**Finding a crystal of the desired shear modulus among crystals that contain silver**

Calculations with PET-OMAD-S in UPET were made one candidate at a time to find which of 11 crystals that contain silver had a shear modulus of 40.4 GPa, with a tolerance of 2.0 GPa. Values of the volume per atom, known for each candidate from earlier work, are given in the table below.

| candidate | volume per atom (Å³) |
|---|---|
| Cs2InAgI6 (P4/mmm) | 40.328 |
| CuAgAu (I4mm) | 14.993 |
| Rb3AgCl4 (Pm-3m) | 30.904 |
| Cu6Ag (C2/m) | 12.120 |
| In2Ag2Te3S (C2) | 30.507 |
| AgMo (P4/nmm) | 16.180 |
| InCd2AgSe4 (I-42m) | 27.720 |
| InAg3 (Cu3Au type) | 17.755 |
| LiAg2Ge (Heusler) | 15.587 |
| AgPtMo2 (Pmm2) | 15.230 |
| Li4Ag2PbBi (R3m) | 18.580 |

Earlier results for crystals that contain silver had shown that those with a larger volume per atom mostly had a lower shear modulus, and this guided the choice. A first calculation, for Li4Ag2PbBi, gave a shear modulus of 15.1 GPa. The value lay below the target. The next candidate therefore had a smaller volume per atom: Cu6Ag, with 12.120 Å³, which gave 44.0 GPa. A straight line through the last two results put the target at a volume per atom of about 12.925 Å³. Of the candidates left, CuAgAu came nearest, at 14.993 Å³, and it gave 39.2 GPa. This crystal was therefore the one sought, and the search ended after three runs.